Let us ask at what biaxial strain in the (001) plane the basal-plane Drude plasma energy of Rh (fcc) equals 10.31 eV, allowing a tolerance of 0.01 eV. The answer comes from calculations with PBEsol, made in SIESTA 5.4.2. Calculations are available only at the following settings: -1.5, -0.75, +0.75 and +1.5 %.

Starting at +0.75 %, we find 10.18 eV. The value is too low. Since one run alone does not show which way to go, we make a second at +1.5 %, which gives 10.12 eV. A straight line through the last two runs reaches the target at about −0.87 %. The nearest setting available is −0.75 %, which gives 10.26 eV. A straight line through the last two points meets the target at about −1.55 %. The nearest available setting, −1.5 %, yields 10.31 eV. The target of 10.31 eV is thus met within the tolerance, and the search ends.